Find, with PBEsol in VASP, the pressure that gives CoSe (NiAs type) a density of 8.45 g/cm³ within 0.03 g/cm³. The available settings are 0, 1.5, 3 and 6 GPa, and no others.

First, at 0 GPa, the result is 8.22 g/cm³. The value is too low. Since pressure raises the density, the next setting is 3 GPa, which gives 8.37 g/cm³.

The last two runs, joined by a straight line, point to about 4.6 GPa. At 6 GPa, the closest available, the result is 8.51 g/cm³. Between neighbouring settings 3 GPa and 6 GPa the result passes 8.45 g/cm³ without coming within the tolerance. Best: 6 GPa, 8.51 g/cm³. Interpolated estimate: about 4.7 GPa.